# Searching crystals of space group Cmcm that contain selenium for a chosen minimum direct gap

Using r2SCAN in the unnamed plane-wave code, we calculate the minimum direct gap of 8 crystals of space group Cmcm that contain selenium one at a time until one reaches 0.44 eV, within 0.10 eV. Earlier calculations provide the volume per atom for all of the candidates, summarised in the table that follows.

| candidate | volume per atom (Å³) |
|---|---|
| YBiSeO2 | 17.99 |
| BiPSe4 | 31.15 |
| MgSeO4 | 12.09 |
| BiSbSe4 | 34.98 |
| BaSe3 | 34.31 |
| CaSeO4 | 13.93 |
| CdSeO4 | 14.32 |
| VBiSe4 | 31.31 |

Among crystals of space group Cmcm that contain selenium, a larger volume per atom has mostly gone together with a smaller minimum direct gap in earlier results, and the search makes use of this.

For CaSeO4, the first candidate, the calculated minimum direct gap is 5.06 eV. This is too high, so a crystal with a larger volume per atom is chosen next: BaSe3, with a volume per atom of 34.31 Å³. It gives 0.45 eV. The search thus ends with this crystal, which matches the target of 0.44 eV within the tolerance. In total it took two runs.